Biaxial strain in the (10-10) plane required for a target density in SiBPN4 (R3)

Which biaxial strain in the (10-10) plane brings the density of SiBPN4 (R3) to 2.461 g/cm³, within 0.010 g/cm³? r2SCAN calculations in the unnamed plane-wave code are made at several settings to find out. Runs are available only at 0, +1.5, +3 and +4.5 %.

The search starts at 0 %, which gives 2.549 g/cm³. So far the value was too high. The next setting, +3 %, lies on the side indicated by the fact that stretching a crystal usually lowers its density. Its result was 2.434 g/cm³.

The results at 0 % and +3 % bracket the target. At +1.5 %, between them, the value is 2.491 g/cm³. The search ends without a match. The target of 2.461 g/cm³ lies between the results for +1.5 % and +3 %, which are adjacent settings. Neither is within the tolerance. The nearer one is +3 %, with 2.434 g/cm³, and linear interpolation puts the target at about +2.3 %.